The aim is to find the share of Y replaced by Sc at which YCu (CsCl type) has a Young's modulus of 101.8 GPa, to within 1.0 GPa. The runs use PET-MAD-S 1.6 in UPET 0.3.1. The settings available for the runs are 0, 25, 50, 75 and 100 %, and no others.

First setting: 25 %. Result: 90.9 GPa. This falls short of the target. A second run at 50 % shows how the value responds, giving 97.0 GPa. A linear estimate based on the last two runs gives 70 %. Next is 75 %, the closest available setting, with a result of 102.0 GPa. This is within the tolerance, so the search ends here.